We ask which of 13 crystals of space group Pnma has a density of 9.2 g/cm³, within 0.2 g/cm³. The density is calculated with LDA in VASP, one candidate at a time.

Each candidate's mean atomic mass, known beforehand, appears in the table below.

| candidate | mean atomic mass (u) |
|---|---|
| CeRhAs | 105.98 |
| NaNbO3 | 32.78 |
| Ca2Si | 36.08 |
| PtGe | 133.86 |
| SbSI | 93.57 |
| CaGeO3 | 32.14 |
| MgSiO3 | 20.08 |
| LaYO3 | 55.16 |
| CaSnO3 | 41.36 |
| LaRhO3 | 57.96 |
| CaSiO3 | 23.23 |
| LaTiO3 | 46.95 |
| HfSnS3 | 78.68 |

Within crystals of space group Pnma, earlier results link a higher mean atomic mass to a higher density in most cases, which offers a guide for the search.

A first calculation on Ca2Si yields 2.4 g/cm³. That falls short of the target, which points to a higher mean atomic mass. The next candidate is CeRhAs (105.98 u), and it yields 9.3 g/cm³. That crystal meets the target within the tolerance, so the search concludes here, having taken two runs.